Which of the crystals of three elements reaches a given effective electron mass

Among 10 crystals of three elements, we look for one with an effective electron mass of 0.51 mₑ within 0.03 mₑ, calculating the effective electron mass with PBEsol in VASP for one candidate at a time.

Previous calculations already determine the band gap for every candidate, which the table summarises.

| candidate | structure | band gap (eV) |
|---|---|---|
| TiNiGe | half-Heusler | 0.6 |
| VTlF8 | Amm2 | 1.6 |
| Ca2I3Br | C2/m | 3.4 |
| Cd5Se4S | I-4m2 | 0.5 |
| Na4BrCl3 | Pm-3m | 4.7 |
| YNbO4 | P2_1 | 2.6 |
| CdSb2O6 | P-31m | 1.5 |
| InSbSe3 | Cc | 0.6 |
| LaIn2N3 | P-3m1 | 0.3 |
| BaTi2O5 | C2 | 2.1 |

For crystals of three elements, earlier results link a larger band gap to a mostly larger effective electron mass, and the search relies on this link. For the first candidate, CdSb2O6, the calculation yields 0.23 mₑ. Since the result is too low, the next candidate has a larger band gap. We choose YNbO4 (2.6 eV) and obtain 1.48 mₑ. From a linear estimate through the last two results, the target lies at a band gap of about 1.7 eV. The closest remaining crystal, VTlF8 (1.6 eV), gives 0.50 mₑ. This crystal is the one the search looks for, so it ends here.